The task: find, among 13 crystals of four elements, one with an effective hole mass of 1.88 mₑ, to within 0.08 mₑ. Each candidate is calculated separately with r2SCAN in GPAW.

We already know the band gap of every candidate from earlier calculations. Here they are.

| candidate | structure | band gap (eV) |
|---|---|---|
| Hf4CoIr3Sb4 | P-43m | 1.3 |
| AlB3P2N2 | Imm2 | 1.2 |
| In2Ag2Te3S | C2 | 0.6 |
| Rb2KAsF6 | Fm-3m | 5.0 |
| ZrHf2TiO8 | Pmm2 | 3.1 |
| Al4Bi2SbAs | P-42m | 0.8 |
| ScAl2GaN4 | P-42m | 3.5 |
| ZrSi2GeO8 | P3m1 | 4.8 |
| HfTiPt2S8 | C2/m | 0.5 |
| SrZrAl2O6 | I-42m | 3.3 |
| Ca2Mg4Bi3Sb | P3m1 | 1.1 |
| YScAlN3 | C2/m | 0.8 |
| SrGeTeS6 | P312 | 0.4 |

Earlier results for crystals of four elements give a useful rule. A larger band gap mostly comes with a larger effective hole mass. So the band gap guides the choice.

First candidate: Hf4CoIr3Sb4. Result: 0.33 mₑ. Below the target. Next candidate: Rb2KAsF6, with a larger band gap of 5.0 eV. Result: 2.09 mₑ. A straight line through the last two results reaches the target at a band gap near 4.6 eV. The closest candidate still left is ZrSi2GeO8 (4.8 eV), which gives 1.83 mₑ. The result is within the tolerance of the target. We have found the crystal.